At which strain along [100] under uniaxial stress does the transverse strain of CuPdSn8 (C222) reach −0.71 %, within 0.08 %? MACE-MPA-0 calculations in MACE 0.3.16 answer this. The entries for this crystal cover -2.4, -1.2, +1.2 and +2.4 % and no other settings.

Starting at +2.4 %, the run gives −0.86 %. The current result is too low, and a crystal that is stretched in one direction usually shrinks across it. The search therefore moves to −1.2 %. This gives 0.45 %.

The results at −1.2 % and +2.4 % enclose the target, so the search continues at +1.2 %, with −0.45 %. Neither +1.2 % nor +2.4 %, two neighbouring settings, gives a result within the tolerance, although the target of −0.71 % lies between them. Setting +2.4 % is closer, with −0.86 %. The target would be reached at about +2.0 % on a straight line between the two.

The table that follows lists each run described above, in order.

| strain (%) | transverse strain (%) |
|---|---|
| 2.4 | −0.86 |
| −1.2 | 0.45 |
| 1.2 | −0.45 |